Pressure required for a specified volume per atom in Sn3PbO4 (Cm)

This memo records a search for the pressure at which Sn3PbO4 (Cm) has a volume per atom of 17.9 Å³, within 0.1 Å³, using rev-vdW-DF2 in VASP. Only the settings 0, 0.5, 1 and 2 GPa can be run.

A first calculation at 0 GPa returns 18.2 Å³.

The current value is too high. Since pressure lowers the volume per atom, the next run uses 1 GPa. It gives 17.6 Å³.

By a linear estimate, the target lies at about 0.50 GPa. Running at the nearest available setting, 0.5 GPa, gives 17.9 Å³.

The result meets the target of 17.9 Å³ within tolerance. The search ends after three runs.